### Determination of the pressure at which BN (Fmm2) attains a target minimum direct gap

For BN (Fmm2), the pressure giving a minimum direct gap of 3.796 eV, with a tolerance of 0.005 eV, was searched for. The calculations were carried out at the GFN1-xTB level using tblite 0.8.0. No runs can be carried out except at 0, 1, 2 and 4 GPa.

At 0 GPa, a value of 3.854 eV was obtained in the first run. A value above the target was obtained in the first run, which used a setting at one end of the range. The search is therefore continued on the one remaining side, with 1 GPa. The result is 3.798 eV. This lies within the tolerance, and the search is ended.